# A crystal with the wanted band gap among crystals of space group C2/c

Task: among 10 crystals of space group C2/c, locate one whose band gap lies within 0.20 eV of 1.01 eV. Each candidate gets its own r2SCAN calculation in GPAW.

Known beforehand for all candidates, the mean atomic mass is:

| candidate | mean atomic mass (u) |
|---|---|
| RbGaS2 | 55 |
| SrC2S2N2 | 29 |
| NiSi | 43 |
| Si2GeO6 | 25 |
| Na3BSeS2 | 32 |
| Sr2InPd2 | 101 |
| CsAlS2 | 56 |
| Hf2N2O | 80 |
| Cd2As3I | 96 |
| Na2PbO2 | 57 |

For crystals of space group C2/c, earlier results link a higher mean atomic mass to a smaller band gap in most cases. That guides which candidate comes next.

Starting candidate Na2PbO2. Result: 2.21 eV. That is too high, so we move to a crystal with a higher mean atomic mass: Hf2N2O, at 80 u. It gives 2.51 eV. The result for Hf2N2O moves away from the target, against the rule of thumb. So the mean atomic mass is not all that counts, and we continue. We need a lower value and turn to Sr2InPd2, with a higher mean atomic mass of 101 u. It returns 0.00 eV. The linear estimate from the last two results points to a mean atomic mass near 93 u. The closest remaining candidate is Cd2As3I, at 96 u. Result: 1.09 eV. That matches 1.01 eV, and the search ends with this crystal after four runs.